For Mn2ZnAl (P4/mmm), the strain along [001] under uniaxial stress is sought that gives a volume per atom of 13.269 Å³ to within 0.007 Å³. Each setting is evaluated with PET-OMat-S in UPET. Calculations are available only at -1.6, -0.8, 0, +0.8 and +1.6 %, so the question can be answered only for these settings.

A first calculation is made at 0 % and gives 13.357 Å³.

It is known that stretching a crystal usually gives it more volume. With the current value too high, the search therefore continues at -1.6 %, where the result is 13.253 Å³.

Between -1.6 % and 0 % the value passes the target, so the calculation continues at -0.8 %, giving 13.287 Å³.

The target 13.269 Å³ falls between the results for -1.6 % and -0.8 %, which are adjacent settings. Both miss the tolerance. Closest: -1.6 %, at 13.253 Å³. A straight line between the two results crosses the target near -1.22 %.